To find which of 14 crystals of two elements has an effective hole mass of 0.70 mₑ within 0.07 mₑ, candidates are calculated one at a time with PBEsol in Quantum ESPRESSO. The table below lists the minimum direct gap of every candidate, taken from earlier calculations.

```
candidate    structure  minimum direct gap (eV)
MgS             P6_3mc                     3.32
SiO2              Ama2                     5.71
ZnTe            P6_422                     0.47
SnC                R3m                     0.88
Ga2S3               Cc                     1.76
RuAs2             Pnnm                     0.80
ZrO2            Pca2_1                     3.98
BP         zinc blende                     3.38
CsO               Immm                     1.83
NaS           P6_3/mmc                     1.18
Au2O3             Fdd2                     1.21
Cu2S             Pn-3m                     1.31
ZrC             P6_3mc                     0.66
ZnO        zinc blende                     0.62
```

Among crystals of two elements, a larger minimum direct gap has mostly gone with a larger effective hole mass in earlier results, and the search uses this as a guide. The first candidate is SnC, with an effective hole mass of 0.22 mₑ. The result is below the target. The next candidate, Cu2S, has a larger minimum direct gap of 1.31 eV and gives 0.44 mₑ. By a linear estimate from the last two results, the target lies near a minimum direct gap of 1.82 eV. The closest remaining candidate is CsO (1.83 eV), which gives 1.47 mₑ. That is too high, so a crystal with a smaller minimum direct gap comes next: Ga2S3, whose minimum direct gap is 1.76 eV. It gives 0.68 mₑ. This crystal is the one that was looked for, so the search ends after four runs.